**On the biaxial strain in the (0001) plane required for a given volume per atom of AlGaO3 (R-3)**

For AlGaO3 (R-3), the biaxial strain in the (0001) plane is sought at which the volume per atom comes to 9.291 Å³, within 0.020 Å³. Each run is a calculation with PBE in the unnamed plane-wave code. The set of settings at which calculations were possible is limited to -1.6, -0.8, 0, +0.8 and +1.6 %.

A first run is made at 0 %, giving 9.398 Å³.

Given that the present result is too high, and given that stretching a crystal usually gives it more volume, the appropriate next setting is −0.8 %. It gives 9.292 Å³. This value meets the target of 9.291 Å³ within the tolerance, so no further runs are required.